### The mean nearest-neighbour distance of crystals of space group R-3 that contain oxygen and the search for a set value

Among 10 crystals of space group R-3 that contain oxygen, we look for a mean nearest-neighbour distance of 2.034 Å. A deviation of up to 0.030 Å is accepted. Candidates are calculated one by one with PET-OMAD-S+D3(BJ), using UPET. The table below gives the mean atomic mass of all candidates. These values are known beforehand.

| candidate | mean atomic mass (u) |
|---|---|
| AlGaO3 | 29 |
| Li2NbBiO6 | 41 |
| Ba2TaBiO6 | 76 |
| CdSnO3 | 56 |
| ZnCdC2O6 | 30 |
| GeSn3O8 | 46 |
| Li8HfO6 | 22 |
| CdTiO3 | 42 |
| Sr2TaBiO6 | 66 |
| CaZnC2O6 | 23 |

Among crystals of space group R-3 that contain oxygen, earlier results link mean atomic mass and mean nearest-neighbour distance: those with a higher mean atomic mass mostly have a larger mean nearest-neighbour distance. This helps us pick. The first candidate is Li2NbBiO6. Its mean nearest-neighbour distance comes out at 1.946 Å. The result is below the target. Next: a crystal with a higher mean atomic mass, namely GeSn3O8 (46 u). Result: 1.966 Å. A straight line through the last two results reaches the target at a mean atomic mass near 63 u. The closest candidate still left is Sr2TaBiO6 (66 u), which gives 2.109 Å. From a straight line through the two most recent points, a mean atomic mass of about 56 u is expected to meet the target. Among those left, CdSnO3 (56 u) is nearest, and its result is 2.081 Å. The search ends here without a match. The results so far and the search rule place the wanted mean atomic mass between 46 u and 56 u. No untried candidate falls in that range. The closest result is that of CdSnO3, at 2.081 Å.